The question is at which strain along [001] under uniaxial stress the Fermi velocity of MnCoPd2 (Pmmm) reaches 3.11 ×10⁵ m/s, within 0.01 ×10⁵ m/s. We answer it with PBE calculations in GPAW. The runs can only be carried out at the following settings: -0.5, 0, +0.5 and +1 %.

The starting point is +1 %, with a result of 3.03 ×10⁵ m/s.

We started at the edge of the range of settings, and the value obtained there falls short of the target. This leaves only one side open. The second step therefore takes 0 %, and the calculation returns 3.11 ×10⁵ m/s. This lies within the tolerance around the target of 3.11 ×10⁵ m/s, so the search ends after two runs.